For LaC2 (I4/mmm), the pressure is sought that gives a lattice parameter a of 3.8829 Å to within 0.0080 Å. Each setting is evaluated with PET-OMat-S in UPET 0.3.1. Calculations are available only at 0, 4, 8 and 12 GPa, so the question can be answered only for these settings.

The first run, at 8 GPa, gives 3.8293 Å. It is known that pressure usually shortens the lattice parameters. With the current value too low, the search therefore continues at 4 GPa, where the result is 3.8826 Å. That value is acceptable, and the search is complete.